### Which of the crystals of space group P4/mmm reaches a given maximum zone-centre phonon frequency without LO shift

The runs below search 13 crystals of space group P4/mmm for one whose maximum zone-centre phonon frequency without LO shift is 741.0 cm⁻¹, allowing 30.0 cm⁻¹ either way. Each run covers one candidate and uses PBEsol in SIESTA 5.4.2.

The following table collects the mean nearest-neighbour distance of the candidates, as found in earlier calculations.

| candidate | mean nearest-neighbour distance (Å) |
|---|---|
| CdSnSe2 | 2.9017 |
| Al2CuRu | 2.5667 |
| YGa5Co | 2.5903 |
| Co2RuMo | 2.5729 |
| Ga2Cu | 2.5117 |
| KRu2BiO6 | 2.0937 |
| Sc2ZnPb | 2.9501 |
| AlInPt6 | 2.7352 |
| Ca2TiNbO6 | 2.0905 |
| LiInO2 | 2.0132 |
| ScH2F | 1.9504 |
| CdSnS2 | 2.7917 |
| InCu6Sn | 2.6820 |

Within crystals of space group P4/mmm, previous results show an opposite trend between the two properties: as the mean nearest-neighbour distance increases, the maximum zone-centre phonon frequency without LO shift mostly decreases. The next candidate is chosen with this in mind. For the first candidate, Al2CuRu, the calculation gives 419.9 cm⁻¹. The last result is too low, so a crystal with a smaller mean nearest-neighbour distance is next: Ca2TiNbO6, whose mean nearest-neighbour distance is 2.0905 Å. It gives 731.3 cm⁻¹. This crystal fits the search, and no further candidates are needed.